Locating a wanted elastic constant C44 among crystals with the zinc-blende structure

One candidate at a time, r2SCAN+D3(BJ) calculations in VASP give the elastic constant C44 of 10 crystals with the zinc-blende structure, with the aim of reaching 60.38 GPa within 3.00 GPa. The table below collects the volume per atom of the candidates, as found in earlier calculations.

```
candidate  volume per atom (Å³)
InP                      25.377
GaSb                     28.374
BSb                      17.922
SiC                      10.226
GaP                      19.993
AlP                      20.233
AlAs                     22.565
CdTe                     34.691
InAs                     28.087
AlSb                     29.135
```

Since earlier results for crystals with the zinc-blende structure show that those with a larger volume per atom mostly have a lower elastic constant C44, the volume per atom of each candidate offered a guide to where its elastic constant C44 would lie. The search starts with GaP, which gives an elastic constant C44 of 75.81 GPa. This is above the target, and AlAs is chosen next for its larger volume per atom of 22.565 Å³. It yields 59.27 GPa. This crystal is the one that was looked for, and the search ends after two runs.